Which of 11 point defects in crystals that contain nitrogen has a defect formation energy of 1.435 eV, within 0.300 eV? To find out, the defect formation energy is calculated with PBEsol in VASP 6.6.1, one candidate at a time.

Earlier calculations supply one number per candidate, the outward shift of the neighbours:

\begin{tabular}{lrrr}
\hline
candidate & crystal structure & defect & mean outward shift of neighbours (Å) \\
\hline
Zr4N3 & R3m & N vacancy (site 1 of 3), cell of 27 atoms & 0.046 \\
TaNbCN & P3m1 & Ta vacancy, cell of 35 atoms & 0.132 \\
Zr3Ge3N8 & R3 & N vacancy (next to 1 Ge), cell of 27 atoms & -0.173 \\
ZrWN2 & P-6 & W vacancy (site 3 of 3), cell of 35 atoms & 0.064 \\
Al2Ga3InP3N3 & P31m & P vacancy (next to 1 Al and 3 Ga), cell of 35 atoms & -0.105 \\
Ga2In3N5 & R3m & In vacancy (site 1 of 3), cell of 29 atoms & 0.115 \\
GaIn2N3 & P3m1 & N vacancy (site 5 of 6), cell of 35 atoms & -0.090 \\
Y2Sc2AlN5 & R3m & Y vacancy (site 1 of 2), cell of 29 atoms & 0.163 \\
Sc5InN6 & P-3m1 & In-on-Sc antisite (site 3 of 3), cell of 36 atoms & 0.072 \\
InAlN2 & P3m1 & Al vacancy (site 1 of 3), cell of 35 atoms & 0.431 \\
Zr3HfN4 & C2/m & N vacancy (next to 1 Hf and 5 Zr), cell of 31 atoms & 0.060 \\
\hline
\end{tabular}

Earlier results for point defects in crystals that contain nitrogen show that those with a larger outward shift of the neighbours mostly have a higher defect formation energy. This guides the choice of the next candidate.

The first candidate is the N vacancy in Zr3HfN4, with a defect formation energy of 3.522 eV. The result is too high. Aiming lower, we pick a candidate with a smaller outward shift of the neighbours, namely the P vacancy in Al2Ga3InP3N3 with −0.105 Å, and obtain 1.274 eV. That is close enough to the target to end the search, after two runs, with this crystal.